The target is a volume per atom of 9.61 Å³, within 0.20 Å³. There are 14 crystals that contain chromium to choose from. Candidates are calculated one by one, using PBE+U in VASP 6.6.1.

Each candidate comes with a known mean atomic mass. The values are listed here.

| candidate | structure | mean atomic mass (u) |
|---|---|---|
| CsCrW2O7 | P2_1 | 60.4 |
| MnCrSnO6 | P4_2nm | 35.7 |
| V4CrFe3O16 | C2 | 28.3 |
| Li4MnCrO6 | C2/c | 19.2 |
| La3CrO6 | Cmc2_1 | 56.5 |
| TmCrTeO6 | P-31c | 49.4 |
| CrCoGeO4 | Pnma | 35.4 |
| Cr2CoTeO6 | Immm | 38.7 |
| NaCr4O8 | P1 | 27.6 |
| Cr2Pb3O7 | Cmc2_1 | 69.8 |
| LiCr3Ag4O8 | R-3m | 45.1 |
| Ba3CrF10 | Cmcm | 46.7 |
| Ca3Cr2O6 | I4/mmm | 29.1 |
| Cr2BeO4 | Pnma | 25.3 |

Among crystals that contain chromium, a higher mean atomic mass mostly goes with a larger volume per atom. Earlier results show this. We use it to pick the next candidate.

The first candidate is LiCr3Ag4O8. Its volume per atom comes out at 11.67 Å³.

The value is too high. The next crystal, Ca3Cr2O6, has a lower mean atomic mass: 29.1 u. It gives 12.84 Å³.

Against the rule of thumb, Ca3Cr2O6 moved the result away from the target. The mean atomic mass is not the only factor. The search continues. Next is Li4MnCrO6, whose mean atomic mass of 19.2 u is lower. Its result is 8.67 Å³.

A straight line through the last two results puts the target at a mean atomic mass of about 21.4 u. Among the crystals left, Cr2BeO4 comes nearest, at 25.3 u. It gives 9.53 Å³.

The value lies within the tolerance. The crystal we wanted has been found.